### Biaxial strain in the (110) plane at which LaInAg2 (Heusler) attains the wanted volume per atom

For LaInAg2 (Heusler), the biaxial strain in the (110) plane giving a volume per atom of 24.16 Å³ within 0.02 Å³ is located with PBE calculations in VASP. Calculations can be carried out only at 0, +0.75, +1.5 and +2.25 %.

At 0 %, a value of 23.82 Å³ is obtained.

It is known that stretching a crystal usually gives it more volume. With the current value too low, +1.5 % was therefore chosen next, and 24.15 Å³ was obtained.

This is within the tolerance, and the search ends.